The minimum direct gap of SrTiO3 (P4mm) as a function of pressure: locating the target

This part of the work searches over pressure for SrTiO3 (P4mm) until its minimum direct gap matches 2.86 eV to within 0.01 eV, using LAK calculations in VASP 6.6.1. Only 0, 5, 10, 15 and 20 GPa are open to us as settings for the runs.

First up is the run at 10 GPa, which gives 2.90 eV. That is too high, and one run doesn't tell us which way to go, so we tried 0 GPa next. It gives 2.82 eV. Following a straight line through the last two runs, the target should be near 5.0 GPa. At 5 GPa, the nearest setting available, we get 2.84 eV. Between the neighbouring settings 5 GPa and 10 GPa lies the target of 2.86 eV, and neither result lands within the tolerance. The nearest is 5 GPa at 2.84 eV. For reference, a straight line through both results hits 2.86 eV at about 6.7 GPa.